Using MACE 0.3.16 with MACE-MPA-0, we locate the strain along [001] under uniaxial stress at which MgPd3 (Cmmm) reaches a volume per atom of 15.74 Å³ to within 0.01 Å³. The available settings are limited to -3.6, -2.4, -1.2 and 0 %.

We start at -2.4 % and obtain 15.70 Å³. So far the result is too low. From physics, stretching a crystal usually gives it more volume. This points to 0 %, and the run gives 15.78 Å³.

The last two runs define a straight line that meets the target at about -1.2 %. We therefore calculate at -1.2 %, the nearest option, which gives 15.74 Å³. This satisfies the tolerance, and the search concludes.